# Adjusting strain along [100] under uniaxial stress to reach a set transverse strain for Al2In2S5O (C2)

This report covers a search for the strain along [100] under uniaxial stress that gives Al2In2S5O (C2) a transverse strain of -0.28 % within 0.07 %, based on PBEsol calculations in the unnamed code. Calculations are restricted to the settings -2, -1, +1 and +2 %.

Run 1 at -2 %: 0.66 %. Status: the value is too high. It is known that a crystal that is stretched in one direction usually shrinks across it. Setting -1 % lies on the side this indicates, and its result is 0.33 %. By a linear estimate the target lies at about +0.8 %. The nearest setting, +1 %, is run next and gives -0.33 %. This agrees with the target within tolerance, which ends the search.